# Search over strain along [11-20] under uniaxial stress for a given minimum direct gap of ZnCd2HgS4 (P3m1)

For ZnCd2HgS4 (P3m1), we look for the strain along [11-20] under uniaxial stress at which the minimum direct gap equals 0.551 eV within a tolerance of 0.005 eV. The answer is found by running PBEsol calculations in VASP 6.6.1 at several settings. Calculations in this data set can be run only at -3, -2, -1 and 0 %, and no intermediate settings are available.

A first calculation at 0 % returns 0.579 eV.

The search began at one end of the settings, where the result turned out too high. Only one direction was left open after that, and the following run, at -1 %, gave 0.548 eV.

As this lies within the tolerance of the target, the search ended at this point.

An interpolation between the runs places the setting for exactly 0.551 eV at about -0.90 %.